Locating the pressure at which CdF2 (fluorite) attains a target minimum direct gap

This study identifies, by calculation, the pressure required for the minimum direct gap of CdF2 (fluorite) to equal 3.56 eV within 0.01 eV. All runs use PBEsol as implemented in VASP 6.6.1. No settings other than 0, 3, 6, 9 and 12 GPa were included in the calculations.

An initial run at 0 GPa yields 3.38 eV. Because the first run, performed at the limiting setting, fell short of the target, the search is confined to one side, and 6 GPa is evaluated next, yielding 3.48 eV.

A straight line through the last two runs reaches the target at approximately 10.8 GPa. The nearest available setting, 12 GPa, gives 3.56 eV. This value meets the target within the tolerance, and no further calculations are required.